The question here is at which biaxial strain in the (001) plane the volume per atom of Mg2Zn3CdO6 (Pmmm) reaches 10.176 Å³, within 0.020 Å³. I answered it with r2SCAN calculations in VASP. We were limited to runs at -1.6, -0.8, 0, +0.8 and +1.6 %.

The search begins at +1.6 %. Here the result is 10.497 Å³. So far the result is too high. Since stretching a crystal usually gives it more volume, the next setting should be +0.8 %. The run with +0.8 % gives 10.388 Å³. A straight line through the last two runs reaches the target at about -0.76 %. The nearest available setting is -0.8 %. It gives 10.179 Å³. This result is within the tolerance of the target. The search ends here.

All runs are collected in the following table. They appear in the order in which they were done.

\begin{tabular}{lr}
\hline
strain (\%) & volume per atom (Å³) \\
\hline
1.6 & 10.497 \\
0.8 & 10.388 \\
-0.8 & 10.179 \\
\hline
\end{tabular}